The question considered here is the biaxial strain in the (11-20) plane at which GaAlN2 (P3m1) attains a density of 4.61 g/cm³, with a tolerance of 0.01 g/cm³. Calculations with PBEsol, carried out in VASP 6.6.1, are used to answer it. Calculations are available only at -1, 0, +1 and +2 %.

The first run, at 0 %, gives 4.74 g/cm³. Because stretching a crystal usually lowers its density, a value that is too high points to +1 % as the next setting. This run gives 4.68 g/cm³. The last two results, joined by a straight line, point to about +2.2 %. The nearest available setting is used, at +2 %, and gives 4.61 g/cm³. With this result inside the tolerance, the search is complete after three runs.